At which pressure does the mean nearest-neighbour distance of Al2SeS (P-6m2) reach 2.366 Å, within 0.002 Å? We answer this with PBE+D3(BJ) calculations in GPAW. The available settings are 0, 1, 2 and 4 GPa. Runs at any other setting are not possible.

We begin with 0 GPa and obtain 2.384 Å.

With the value too high, and knowing that pressure usually brings the atoms closer together, we choose 2 GPa. This run gives 2.367 Å.

It is within the tolerance. So two runs were enough to reach the target.